The task: find, among 15 crystals that contain oxygen, a crystal whose maximum zone-centre phonon frequency without LO shift is 888 cm⁻¹, within 10 cm⁻¹. Each candidate gets its own PBEsol calculation in VASP. Previous calculations supply the mean nearest-neighbour distance for all candidates, which the table shows.

```
candidate  structure  mean nearest-neighbour distance (Å)
ZrTiSn2O6       P4mm                               2.0246
MgHfAl2O6     P4/mmm                               1.9468
Zn4SiGeO8       P3m1                               1.8165
PtPb4O6         R-3c                               2.1755
Li8SnO6       P6_3cm                               1.9497
MgPbO3           R3c                               2.0747
HfSn3O6       P4/mmm                               2.1987
SrCaTi2O6       P4mm                               2.0333
K3TaO8         I-42m                               1.8399
K2Na2Cl2O     I4/mmm                               2.4270
LaScO3         P-6m2                               2.2098
KAgO2           Cmcm                               2.1547
AlGaCO           R3m                               1.9297
MgZn3O4        I-42m                               1.9702
TlCuO         P4_322                               2.0573
```

Earlier results on crystals that contain oxygen point to a trend: where the mean nearest-neighbour distance is larger, the maximum zone-centre phonon frequency without LO shift is mostly lower. This trend guides the choice. We start with ZrTiSn2O6, whose maximum zone-centre phonon frequency without LO shift comes out at 826 cm⁻¹. Too low. A smaller mean nearest-neighbour distance should help, so we try Li8SnO6 (1.9497 Å) and get 699 cm⁻¹. Against the rule of thumb, Li8SnO6 leaves us further from the target, which shows the limits of the mean nearest-neighbour distance as a guide. Since the value lies below the target, we move to a smaller mean nearest-neighbour distance and take Zn4SiGeO8, at 1.8165 Å. It yields 887 cm⁻¹. This is the crystal we are looking for, so the search stops here.